At what biaxial strain in its plane does SnSe (single layer) have a band gap of 0.99 eV, within 0.02 eV? Calculations with PBEsol in Quantum ESPRESSO answer this. Structural relaxation preceded these calculations and was done with PBE. Calculations are available only at the following settings: 0, +1.2, +2.4 and +4.8 %.

The search begins at 0 %, with a result of 0.88 eV. Too low a value at the very first setting, which lies at one end of the range, leaves settings on one side only. Of these, +2.4 % is tried next and gives 1.10 eV. A straight line through the last two runs reaches the target at about +1.2 %. The nearest available setting is +1.2 %, which gives 1.00 eV. That result meets the target of 0.99 eV within the tolerance, so no further runs are needed.